Calculations with r2SCAN+rVV10 in VASP 6.6.1 were used to find which of 9 crystals that contain oxygen has a density of 5.231 g/cm³, within 0.200 g/cm³. We calculated one candidate at a time. The table below gives the known mean atomic mass for each candidate.

| candidate | structure | mean atomic mass (u) |
|---|---|---|
| PtIClO8 | R3 | 44.13 |
| PbO2 | rutile | 79.73 |
| LaNbSiGeO8 | I-4m2 | 38.38 |
| MgZnO2 | Pmn2_1 | 30.42 |
| SiGeSnO6 | P2 | 35.05 |
| AlBiO3 | P3m1 | 56.79 |
| Hf3NbO8 | P-4m2 | 63.03 |
| NaCNO | R3m | 16.25 |
| MgPbO2 | P4/nmm | 65.88 |

In earlier results for crystals that contain oxygen, crystals whose mean atomic mass is higher mostly have a higher density. We rely on this trend when selecting candidates. AlBiO3 was calculated first and gave a density of 7.209 g/cm³. With the result above the target, we turned to PtIClO8, whose mean atomic mass of 44.13 u is lower. It yielded 5.169 g/cm³. It is therefore the crystal that was looked for. The search required two runs.